The task is to find, among 12 crystals that contain tellurium, the one with an effective electron mass of 0.047 mₑ within 0.004 mₑ. Calculations with PBE+D3(BJ) in CP2K 2026.2 treat the candidates one by one. The crystal structures come from an earlier relaxation with a different method, PBEsol. Earlier calculations give the band gap of each candidate, as the following table lists.

| candidate | band gap (eV) |
|---|---|
| ZnCdHgTe3 (P3m1) | 0.3 |
| Zn6TeSe3S2 (P2) | 0.5 |
| MgZn2TeSe2 (P3m1) | 0.8 |
| MgZnCdTe3 (P3m1) | 1.1 |
| Zn6Te2Se3S (P1) | 0.5 |
| ZnCd7Te8 (P3m1) | 0.7 |
| Zn2TeSe (P2) | 0.5 |
| Zn2Cd2TeSe2S (P3) | 0.9 |
| Zn2CdHgTe4 (I-4) | 0.6 |
| NaSbTeSe (R3m) | 0.8 |
| Zn2Cd2TeSe2S (P31m) | 0.9 |
| Li4TeSeO8 (Amm2) | 2.7 |

In earlier results for crystals that contain tellurium, the effective electron mass is mostly larger when the band gap is larger. The candidates are chosen with this in mind. Starting with Zn2Cd2TeSe2S (P3), the search obtains 0.094 mₑ. That is too high, so the next candidate has a smaller band gap: ZnCd7Te8, with a band gap of 0.7 eV. It gives 0.066 mₑ. A linear estimate from the last two results places the target near a band gap of 0.6 eV. The closest candidate left is Zn2CdHgTe4, at 0.6 eV, which yields 0.047 mₑ. This crystal is the one the search looks for, so the search stops here.